Defect formation energy among point defects in crystals that contain zirconium

Among 12 point defects in crystals that contain zirconium, the one sought has a defect formation energy of 4.5 eV, allowing 0.2 eV. Its defect formation energy is obtained candidate by candidate with MACE-MPA-0 in MACE 0.3.16.

Earlier calculations give the outward shift of the neighbours of each candidate, as listed below.

\begin{tabular}{lrrr}
\hline
candidate & crystal structure & defect & mean outward shift of neighbours (Å) \\
\hline
ZrTa4C5 & I4/m & Ta vacancy, cell of 29 atoms & 0.09 \\
ZrTiVN3 & P3m1 & N vacancy (next to 3 Ti and 3 V), cell of 23 atoms & 0.08 \\
ZrNbO4 & P-4m2 & O vacancy (next to 2 Nb), cell of 23 atoms & -0.36 \\
Zr2TeSeS2 & – & Te-on-Se antisite, sheet, cell of 36 atoms & 0.03 \\
Zr2CN & P-3m1 & Zr vacancy (next to 6 C), cell of 35 atoms & 0.12 \\
ZrCoBi & half-Heusler & Bi-on-Co antisite, cell of 24 atoms & 0.26 \\
ZrHfNbN3 & Imm2 & Zr vacancy, cell of 29 atoms & 0.04 \\
ZrZn & CsCl type & Zr vacancy, cell of 31 atoms & -0.16 \\
ZrHf4N5 & R-3m & N vacancy (site 1 of 3), cell of 29 atoms & 0.04 \\
Zr5CN4 & R-3m & Zr vacancy (site 3 of 3), cell of 29 atoms & 0.11 \\
ZrHf5N6 & C2/m & Hf vacancy (site 2 of 3), cell of 35 atoms & 0.07 \\
ZrCuSiP & P4/nmm & Zr vacancy, cell of 31 atoms & -0.03 \\
\hline
\end{tabular}

The choice is guided by earlier results for point defects in crystals that contain zirconium: those with a larger outward shift of the neighbours mostly have a higher defect formation energy. A first calculation, for the Bi-on-Co antisite in ZrCoBi, yields 5.9 eV. With the result too high, the Zr vacancy in Zr2CN is chosen for its smaller outward shift of the neighbours of 0.12 Å. It returns 7.5 eV. With the Zr vacancy in Zr2CN, the result moves the wrong way, which shows that outward shift of the neighbours alone does not decide the outcome. Since the result exceeds the target, the Zr vacancy in ZrCuSiP follows, its outward shift of the neighbours being smaller at −0.03 Å. The result is 4.4 eV. This crystal matches the target of 4.5 eV and is the one that was looked for. The search ends after three runs.